**Finding the biaxial strain in the (001) plane at which Rb3Ge3I6Br2Cl (Cm) has the wanted strain normal to the plane**

The question for Rb3Ge3I6Br2Cl (Cm) is at which biaxial strain in the (001) plane its strain normal to the plane reaches -1.9 %, within 0.2 %. We answer it with PBEsol calculations in GPAW. The available settings are -1.5, -0.75, +0.75 and +1.5 %, and any answer must come from this list.

The first run, at -0.75 %, gives 0.9 %.

Our current value was too high. Physics helps here: a crystal that is stretched in a plane usually gets thinner across it. That fixes the side of the next setting, +1.5 %, and the run there gave -1.8 %. The value is within the tolerance, and we stopped the search at this point, after two runs in total.